Which of 13 crystals that contain niobium has a formation energy of -0.9831 eV/atom, within 0.0300 eV/atom? To answer this, PBEsol calculations in GPAW were run for one candidate at a time. For reference, the candidates' volumes per atom from earlier calculations were as follows.

| candidate | volume per atom (Å³) |
|---|---|
| TaNbSb2 (Imm2) | 20.60 |
| Nb3AlAgMo3 (Pmm2) | 16.12 |
| Hf3NbAl12 (Im-3m) | 16.46 |
| NbWSiC (P3m1) | 12.98 |
| Nb3Ga (Pm-3n) | 16.78 |
| TiNbAl2 (Heusler) | 16.08 |
| Nb3MoN4 (Pm-3m) | 10.30 |
| NbInO4 (P2/c) | 11.97 |
| Ti2NbVSi8 (C222) | 13.65 |
| Nb2SiS (Imm2) | 15.78 |
| HfTa6NbC4 (Cm) | 13.89 |
| Ti2NbRu3 (P4/mmm) | 14.54 |
| Ti6Nb2Si7Ge (Pmmm) | 14.68 |

For crystals that contain niobium, earlier results indicated that the formation energy was mostly higher when the volume per atom was larger. Candidates were picked on that basis.

Candidate 1, TaNbSb2, gave a formation energy of -0.1281 eV/atom.

Too high. A smaller volume per atom was sought, and Nb3Ga, at 16.78 Å³, gave -0.2101 eV/atom.

Since the value exceeded the target, Ti2NbVSi8 was chosen for its smaller volume per atom of 13.65 Å³. Its result was -0.6338 eV/atom.

A straight line through the last two results put the target at a volume per atom of about 11.07 Å³. Of the remaining candidates, Nb3MoN4 came nearest (10.30 Å³) and gave -0.9629 eV/atom.

It matched -0.9831 eV/atom within the tolerance, which identified it as the crystal looked for. The search took four runs.